The question is which of 15 crystals that contain copper has a mean nearest-neighbour distance of 2.5722 Å, within 0.0300 Å. I calculated the mean nearest-neighbour distance with HSE06 in VASP, one candidate at a time.

The mean atomic mass is already known for every candidate:

\begin{tabular}{lr}
\hline
candidate & mean atomic mass (u) \\
\hline
Mg2AlCuTe4 (I-42m) & 81.19 \\
Cu2HgSiS4 (I-42m) & 60.50 \\
CuBSeS (I2\_12\_12\_1) & 46.35 \\
TlCu2BSe4 (I-4) & 82.27 \\
AlCuTe2 (Ama2) & 86.43 \\
Cu2O (Pn-3m) & 47.70 \\
BeCu2GeTe2Se2 (C2) & 77.73 \\
Y2CuAgO4 (P-3m1) & 51.65 \\
Al3CuAs2S2 (P-4m2) & 44.81 \\
CdCu2I4 (I-42m) & 106.73 \\
Sr2CuAuO4 (C2/m) & 62.47 \\
CaCu2O2 (I4\_1/amd) & 39.83 \\
ZnCu3S4 (P-43m) & 48.03 \\
CdCu2SnSe2S2 (Pc) & 72.53 \\
InCuTe2 (I-42d) & 108.39 \\
\hline
\end{tabular}

For crystals that contain copper, earlier results suggest that those with a higher mean atomic mass mostly have a larger mean nearest-neighbour distance too. That helps narrow down which candidate to try. First up: BeCu2GeTe2Se2, with a mean nearest-neighbour distance of 2.3731 Å. That's below the target. Next is TlCu2BSe4, whose mean atomic mass is higher at 82.27 u, and it gives 2.2467 Å. TlCu2BSe4 went in the opposite direction to what the mean atomic mass suggested, so the mean atomic mass is only a rough guide. Since the result is below the target, I picked a crystal with a higher mean atomic mass, CdCu2I4 with 106.73 u, and got 2.6742 Å. Too high. Moving to a lower mean atomic mass, the next candidate is AlCuTe2 (86.43 u), which gives 2.5851 Å. It's within the tolerance, so this is the one. Total: four runs.